This section searches for the biaxial strain in the (001) plane that brings the volume per atom of In5Sb2As3 (I-4m2) to 32.029 Å³, to within 0.030 Å³, using MACE-MPA-0 calculations in MACE 0.3.16. The choice is limited to -2.4, -1.6, -0.8 and 0 %, since these are the only settings at which runs can be made.

A first run is made at 0 %. It gives 32.196 Å³. It is known that stretching a crystal usually gives it more volume. As the value obtained so far is too high, the search moves to −1.6 %, and the result there is 31.831 Å³. A straight line through the last two runs reaches the target at about −0.73 %. The nearest available setting is −0.8 %, which gives 32.019 Å³. This is within the tolerance of the target, so the search ends after three runs.

The runs described so far are gathered below, listed in the order in which they were performed.

| strain (%) | volume per atom (Å³) |
|---|---|
| 0 | 32.196 |
| −1.6 | 31.831 |
| −0.8 | 32.019 |